Question: which of the 8 crystals of space group Cm has an effective electron mass of 1.06 mₑ, within 0.01 mₑ? I calculate the effective electron mass with LDA in GPAW, one candidate at a time. Structure relaxation was done earlier, with rev-vdW-DF2. Table of minimum direct gap for the candidates, taken from earlier calculations:

| candidate | minimum direct gap (eV) |
|---|---|
| SrSn3O4 | 0.880 |
| AlB4N5 | 2.621 |
| B5SbN6 | 3.198 |
| ZnPb3O4 | 0.770 |
| CdSnI3Br | 2.108 |
| Mo4Te7S | 0.787 |
| BaSn3O4 | 0.858 |
| As4Te3S3 | 0.533 |

Among crystals of space group Cm, a larger minimum direct gap has mostly gone with a larger effective electron mass in earlier results, so I let the minimum direct gap guide my choice. I begin with CdSnI3Br and get 0.54 mₑ. That is below the target. I move to a larger minimum direct gap and take B5SbN6 (3.198 eV), which gives 1.06 mₑ. This is the crystal sought. Search finished after two runs.